The task in this entry is to find, among 15 crystals of three elements, one whose band gap is 1.2 eV within 0.2 eV. Each candidate is calculated separately with WC in GPAW. The structures used here had been relaxed beforehand with PBEsol, not with the method of the calculations themselves.

The mean atomic mass of each candidate is already known and is listed below.

| candidate | mean atomic mass (u) |
|---|---|
| AlGaO3 (R3m) | 28.94 |
| KYAu10 (P6/mmm) | 174.81 |
| BiPO4 (I4_1/a) | 50.66 |
| HfTiO4 (R-3m) | 48.39 |
| Cd2Re2O7 (Fd-3m) | 64.48 |
| HfSi3O8 (C2) | 32.56 |
| Na2SiO3 (Cmc2_1) | 20.34 |
| CaBe2Sb2 (P-3m1) | 60.32 |
| BeHgS2 (P-4m2) | 68.43 |
| HfTiSe4 (I4_1/amd) | 90.37 |
| ZrHfSe4 (Cmmm) | 97.60 |
| PbZrO3 (cubic perovskite) | 69.28 |
| GaInBi2 (P-4m2) | 150.63 |
| ZnCd2Te3 (C2) | 112.17 |
| TiW2N3 (I4/mmm) | 76.26 |

For crystals of three elements, earlier results show that a smaller band gap mostly comes with a higher mean atomic mass. This guides my choice among the candidates.

Na2SiO3 comes first and gives 4.0 eV.

The value exceeds the target. Next comes ZrHfSe4, with a higher mean atomic mass of 97.60 u, and it gives 0.0 eV.

Drawing a straight line through the two latest results, I expect the target at a mean atomic mass of roughly 74.42 u. Among those left, TiW2N3, at 76.26 u, is nearest, and I obtain 0.0 eV.

Since the result lies below the target, I choose a candidate with a lower mean atomic mass. It is BiPO4 (50.66 u), and the result is 3.5 eV.

A linear estimate from the last two results places the target near a mean atomic mass of 67.48 u. The closest remaining candidate is BeHgS2 (68.43 u). It gives 1.1 eV.

This crystal meets the target of 1.2 eV, so the search ends here.